I search for the thickness of a film with (10-10) faces at which the surface energy of InP (wurtzite) comes to 0.554 J/m², accepting a deviation of 0.006 J/m². Each run is a PBE+D3 calculation in CP2K 2026.2. Runs are only possible at 3.6, 7.2, 10.8 and 14.4 Å.

Starting at 10.8 Å, I get 0.670 J/m².

This is too high, and one run does not tell me which way to go, so I try 14.4 Å. It gives 0.674 J/m².

That moved away from the target. I turn back and run at 7.2 Å, which gives 0.652 J/m².

Since the last step helped but did not reach the target, I go further, to 3.6 Å. The result is 0.550 J/m².

This satisfies the tolerance, so no further run is needed.